Which of 11 crystals that contain nickel has an elastic constant C11 of 362 GPa, within 10 GPa? To find out, the elastic constant C11 was calculated for one candidate after another with MACE-MPA-0 in MACE.

For each of the candidates, the mean nearest-neighbour distance is known from previous calculations. These values are given below.

| candidate | structure | mean nearest-neighbour distance (Å) |
|---|---|---|
| AlNiWMo | F-43m | 2.634 |
| Zn2AlNi3 | P4/mmm | 2.498 |
| FeNi2Pt2 | R-3m | 2.558 |
| Mn2In8NiCu | P422 | 2.782 |
| LiNiSn2 | P-3m1 | 2.648 |
| ZnCr2Ni3 | P4/mmm | 2.506 |
| NiPdGe | P-62m | 2.516 |
| FeNi2PO6 | R3 | 1.824 |
| Ni4Pt3SiGe3 | P3m1 | 2.442 |
| MnFe7Ni5Ir | P4mm | 2.521 |
| InNiCu2 | F-43m | 2.622 |

Earlier results for crystals that contain nickel show that those with a larger mean nearest-neighbour distance mostly have a lower elastic constant C11, and this was used to guide the choice of candidates.

The search started with NiPdGe, giving an elastic constant C11 of 212 GPa. Since the result is too low, I moved to Ni4Pt3SiGe3, whose mean nearest-neighbour distance is smaller at 2.442 Å, and this gives 197 GPa. Contrary to the rule of thumb, Ni4Pt3SiGe3 is further from the target, so other factors besides the mean nearest-neighbour distance must play a part. The search continues. Since the result is too low, I moved to FeNi2PO6, whose mean nearest-neighbour distance is smaller at 1.824 Å, and this gives 367 GPa. Since this is within the tolerance, the search ended here with the crystal that was being looked for, having needed three runs.